I searched for the pressure at which the volume per atom of Ti6GaBSb (P-6) comes to 15.6 Å³, with a tolerance of 0.1 Å³, running PBE in VASP. Keep in mind that I can only compute at 0, 4, 8, 12 and 16 GPa.

At 0 GPa the first calculation gives 16.1 Å³. The current value is too high. I went to 8 GPa because pressure lowers the volume per atom, and that run returned 15.2 Å³. A linear estimate from the last two runs gives roughly 4.4 GPa, so the next run was at 4 GPa, the closest I can do, with 15.6 Å³. That falls inside the tolerance, and the search took three runs in total.